The question is which of 9 crystals of two elements has a maximum zone-centre phonon frequency without LO shift of 585.6 cm⁻¹, to within 10.0 cm⁻¹. Candidates are calculated one after the other with PBE in the unnamed code. For each candidate, earlier calculations provide the bulk modulus. They are summarised below.

| candidate | bulk modulus (GPa) |
|---|---|
| Rh2O3 (R-3c) | 224 |
| Ni3Ru (R-3m) | 218 |
| HgF2 (fluorite) | 86 |
| GeSn (wurtzite) | 46 |
| RuAs2 (Pnnm) | 150 |
| InP (zinc blende) | 60 |
| Al2O3 (C2/m) | 184 |
| La2Sn (P6_3/mmc) | 47 |
| CrN (WC type) | 355 |

The choice among candidates rests on a trend seen earlier for crystals of two elements. There, a higher maximum zone-centre phonon frequency without LO shift mostly accompanies a higher bulk modulus.

1. First, RuAs2 is examined. Its maximum zone-centre phonon frequency without LO shift is 292.6 cm⁻¹.
2. The result is below the target. Moving to a higher bulk modulus leads to Rh2O3, whose bulk modulus is 224 GPa. The calculation gives 589.3 cm⁻¹.

This is the crystal that was looked for. No further candidate needs to be examined.